Calculations with HSE06+D3 in VASP were used to establish the strain along [11-20] under uniaxial stress at which GaS (P6_3/mmc) attained a band gap of 2.232 eV, with a tolerance of 0.020 eV. The grid of settings comprised 0, +1, +2 and +3 % only.

The search began at 0 %, where the value was 2.548 eV.

A value that was too high came from the first run, which used an extreme setting. The remaining settings all lay on one side, so +2 % was taken next, with a result of 2.342 eV.

A straight line through the last two runs reached the target at about +3.1 %. The nearest available setting was +3 %, which gave 2.235 eV.

With this result inside the tolerance, the search ended.